Electronic permittivity of SiC (wurtzite) as a function of pressure

For SiC (wurtzite), we searched for the pressure at which the electronic permittivity equals 7.082 to within 0.008, using PBE as implemented in VASP 6.6.1. Only the settings 0, 5, 10 and 15 GPa are accessible in these calculations.

We started at 15 GPa, which gives 6.923. Because the first run was made at an extreme setting and its value came out too low, the search can move in one direction only. With 5 GPa, the result is 7.018. Fitting a straight line to the last two points gives an estimate of about -1.7 GPa. The next run is at the nearest available setting, 0 GPa, and gives 7.078. This is within the tolerance of the target, and the search ends here.